Finding the biaxial strain in the (0001) plane at which ZnTe (wurtzite) reaches a chosen minimum direct gap

The task is to find the biaxial strain in the (0001) plane at which ZnTe (wurtzite) has a minimum direct gap of 1.842 eV, to within 0.002 eV, using calculations with r2SCAN in VASP. You are limited to the settings -1.2, 0, +1.2 and +2.4 %, and no runs can be made at values in between.

The first calculation, at 0 %, yields 1.835 eV. This is too low, and from a single run we cannot tell which way to go, so we make a second run at +1.2 %. It gives 1.793 eV. The last step went the wrong way, so we try -1.2 %, on the other side, which gives 1.847 eV. No available setting meets the target of 1.842 eV. It lies between the results for the neighbouring settings -1.2 % and 0 %, yet both miss it by more than the tolerance allows. Of these, -1.2 % comes closest with 1.847 eV, while linear interpolation between them places the target at roughly -0.7 %.

For reference, all of these runs are collected in the following table in the order they were made.

| strain (%) | minimum direct gap (eV) |
|---|---|
| 0 | 1.835 |
| 1.2 | 1.793 |
| -1.2 | 1.847 |